**Screening crystals of three elements by their band gap**

The task is to find, among 12 crystals of three elements, one with a band gap of 3.0 eV (within 0.2 eV). Candidates are calculated one by one using HSE06@PBE in GPAW. The crystal structures were relaxed beforehand with PBEsol. Already known for all candidates is the mean atomic mass, listed below.

```
candidate	structure	mean atomic mass (u)
HfSi3O8	P3	33
B4PN3	Cm	15
MgCdSe2	Pmn2_1	74
AlB5Sb6	Cm	68
Na3ClF2	C2/c	24
CdPbTe2	Cm	144
Zr3SiO8	P2/m	36
ZnSiO3	Cm	28
Zn3CdS4	Amm2	55
Na3LiF4	Pm-3m	19
MgZrO3	Cmcm	33
BaSr2O3	P-3m1	60
```

Among crystals of three elements, a higher mean atomic mass has mostly gone with a smaller band gap in earlier results. That guides the choice here. The search opens with HfSi3O8, whose band gap is 6.8 eV. That is too high, so next is a crystal with a higher mean atomic mass. This is MgCdSe2, at 74 u, and it gives 2.3 eV. By a linear estimate, the target needs a mean atomic mass of about 68 u. Among the remaining crystals, AlB5Sb6 is closest at 68 u. Its result is 0.7 eV. The rule of thumb fails for AlB5Sb6, whose result moved away from the target. The mean atomic mass is clearly not the whole story. Since the result is too low, we turn to Zr3SiO8, which has a lower mean atomic mass (36 u). It gives 4.7 eV. Drawing a straight line through the last two results, the target should lie near a mean atomic mass of 50 u. The closest remaining candidate is Zn3CdS4 (55 u), which gave 2.9 eV. This is the crystal we were looking for, so the search stops here.